We have 11 crystals that contain phosphorus and want one with a minimum direct gap of 3.1 eV, give or take 0.1 eV. The minimum direct gap is obtained from G0W0@r2SCAN calculations in VASP, for one candidate after another. The crystal structures had been relaxed beforehand with a different method, r2SCAN.

We already have the mean atomic mass for all candidates. These values are listed here.

| candidate | mean atomic mass (u) |
|---|---|
| Al7Sb2As2P3 (R3m) | 48.23 |
| GaIn4Sb2P3 (Imm2) | 86.54 |
| Al4AsP3 (R3m) | 34.47 |
| AlGa4In3P8 (Pm) | 56.13 |
| Na2Mg2SbP (P4mm) | 41.22 |
| K2Mg2SbP (P4mm) | 46.59 |
| GaIn6P7 (R3) | 69.68 |
| B5As4P (R3m) | 38.47 |
| Al3Ga2As4P (Imm2) | 55.11 |
| AlGaIn2P4 (R3m) | 56.28 |
| Al6Sb3As2P (Cm) | 59.00 |

We choose with a rule drawn from earlier results for crystals that contain phosphorus: a higher mean atomic mass mostly means a smaller minimum direct gap.

The first candidate is Al6Sb3As2P, with a minimum direct gap of 1.6 eV. Since this falls short, we choose a candidate with a lower mean atomic mass, namely Al4AsP3 (34.47 u). Its result is 3.1 eV. That matches 3.1 eV within the tolerance, so this crystal is the one sought, found after two runs.